**A target density among crystals of two elements**

The search covers 13 crystals of two elements and seeks a density of 7.62 g/cm³, within 0.30 g/cm³. The density of each candidate is calculated separately with LDA in VASP 6.6.1.

The mean atomic mass of each candidate is already known and is listed below.

```
candidate  structure  mean atomic mass (u)
CuRh            Cmmm                 83.23
AlSb        wurtzite                 74.37
Cr2F5           C2/c                 28.43
ZnBi2         I4/mmm                161.11
Fe2Pt3          R-3m                139.39
LiAg       CsCl type                 57.41
TaSi        P6_3/mmc                104.52
NaIn2       P6_3/mmc                 84.21
Au2Cl3          R-3c                100.06
Ti3Al          Fm-3m                 42.65
Mn4N           P-43m                 46.75
CuSe        P6_3/mmc                 71.26
Zn2Al3         P-3m1                 42.34
```

Earlier results for crystals of two elements show that those with a higher mean atomic mass mostly have a higher density. This guides the choice of candidates. For Fe2Pt3, the first candidate, the calculation gives 17.23 g/cm³. To bring the value down, the next candidate is Zn2Al3, with a lower mean atomic mass of 42.34 u. Its result is 4.19 g/cm³. From a linear estimate, the target corresponds to a mean atomic mass of about 67.87 u. The search continues with CuSe, whose mean atomic mass of 71.26 u is nearest, and obtains 6.27 g/cm³. A linear estimate from the last two results puts the target near a mean atomic mass of 90.03 u. The nearest remaining candidate is NaIn2 (84.21 u), which yields 5.69 g/cm³. Against the rule of thumb, the result for NaIn2 lies further from the target. The mean atomic mass alone does not determine the outcome, so the search proceeds. To raise the value, the next candidate is TaSi, with a higher mean atomic mass of 104.52 u. Its result is 8.65 g/cm³. The last two results, joined by a straight line, point to a mean atomic mass of about 97.45 u. Au2Cl3, with 100.06 u, is the closest remaining candidate and gives 7.83 g/cm³. With this result the search for a crystal matching 7.62 g/cm³ is complete.